Crystals of three elements screened for a target band gap

There are 14 crystals of three elements to choose from. We look for one with a band gap of 0.61 eV, within 0.10 eV. The band gap is calculated with r2SCAN+rVV10 in VASP, one candidate at a time.

For all candidates, the mean atomic mass is known in advance. It is listed below.

```
candidate         structure  mean atomic mass (u)
Ti2AlN             P6_3/mmc                    34
HfGeO3     cubic perovskite                    60
CsCdF3     cubic perovskite                    60
AlGa2Sb3               P3m1                    89
Hf3SnO8               Pm-3m                    65
GaSbAs2                 R3m                    85
GeSiC2                P-4m2                    31
ZrHfC2               P4/mmm                    73
LiIr2Sn             Heusler                   128
CrWO6                  Amm2                    41
CaZnO2                  R3m                    34
WTeS                   P3m1                   114
Sn2TeSe              P2_1/m                   111
HfSnO4               Pmn2_1                    60
```

The choice is guided by earlier results for crystals of three elements. In those, the mean atomic mass and the band gap mostly move in opposite directions. A higher mean atomic mass therefore points to a smaller band gap.

First comes HfSnO4. The calculated band gap is 3.10 eV.

Too high. We move to a higher mean atomic mass and choose LiIr2Sn (128 u). The result is 0.00 eV.

A straight line through the last two results puts the target at a mean atomic mass of about 115 u. Of the remaining candidates, WTeS comes nearest, with 114 u. It gives 0.00 eV.

This is too low. So we pick a crystal with a lower mean atomic mass: AlGa2Sb3, with 89 u. It gives 0.66 eV.

The value agrees with 0.61 eV within the tolerance. So this crystal is the one we wanted.